I now ask what strain along [100] under uniaxial stress brings the volume per atom of Zn2SiGeN4 (P2_1) to 11.168 Å³, allowing a tolerance of 0.008 Å³. To find out, I carried out a series of MACE-MPA-0 calculations in MACE. Calculations are available only at the following settings: -3, -2, -1 and 0 %.

I started the search at 0 %, where the value comes out as 11.229 Å³. The search has so far produced a value that is too high. As stretching a crystal usually gives it more volume, the setting to try next is -2 %. Its result is 11.116 Å³.

Drawing a straight line through the two most recent points, I expect the target at about -1.1 %. The nearest setting I can use is -1 %, giving 11.172 Å³. This meets the target of 11.168 Å³ within the tolerance, which concludes the search.